We look for the share of Cd replaced by Be that brings the bulk modulus of CdTe (zinc blende) to 41 GPa (tolerance 1 GPa), using PBEsol in VASP. Runs are possible only at 0, 25, 75 and 100 %.

At 100 %, the first result is 60 GPa. The first run uses the setting at one end of the range and gives a value that is too high. Only settings on one side remain, so 25 % comes next. It gives 45 GPa. By a straight line through the two latest runs, the target falls at about 5 %. The closest setting, 0 %, yields 41 GPa. This lies within the tolerance, so the search ends after three runs.